The question here is at which share of Zn replaced by Mg the lattice parameter a of ZnSiN2 (P3m1) reaches 3.071 Å, within 0.002 Å. We answer it with PBE calculations in Quantum ESPRESSO 7.5. The available settings are 0, 33.3, 66.7 and 100 %, and no others can be run.

We start at 66.7 % and get 3.088 Å. The value is too high, but one run does not show the direction. We try 33.3 % next and get 3.076 Å.

The last step went the right way but not far enough, so we go further, to 0 %. It gives 3.071 Å. The target of 3.071 Å is met within the tolerance, and the search ends here.